At which biaxial strain in the (010) plane does the mean nearest-neighbour distance of Si2GeO6 (C222) reach 1.6170 Å, within 0.0006 Å? This question is answered by calculations with rigid-ion Morse in LAMMPS 22 Jul 2025. Calculations can be carried out only at the following settings: -1.6, -0.8, 0, +0.8 and +1.6 %.

A first calculation is made at 0 %. The result is 1.6151 Å.

Because the current value is too low and stretching a crystal usually moves its atoms apart, the setting is moved accordingly. The run at +0.8 % gives 1.6182 Å. The settings 0 % and +0.8 % are neighbours, and the target of 1.6170 Å lies between their results, but neither result is within the tolerance. The closer of the two is +0.8 %, with 1.6182 Å. A straight line between the two results reaches the target at about +0.49 %.